The target is a band gap of 0.31 eV for GaAlSb2 (Cm), with a tolerance of 0.01 eV. The setting varied is the shear strain between [100] and [010]. Each run uses PBE in VASP. Calculations are available only at 0, +2.25, +4.5 and +6.75 %.

Run 1 is at 0 % and gives 0.44 eV.

The first run used an extreme setting. Its value was too high. Only settings on one side remain. The next run uses +2.25 %. It gives 0.38 eV.

The last two runs define a straight line. It meets the target at about +4.9 %. The next run is at +4.5 %, the nearest available setting, and gives 0.31 eV.

This value is close enough to the target. The search is complete.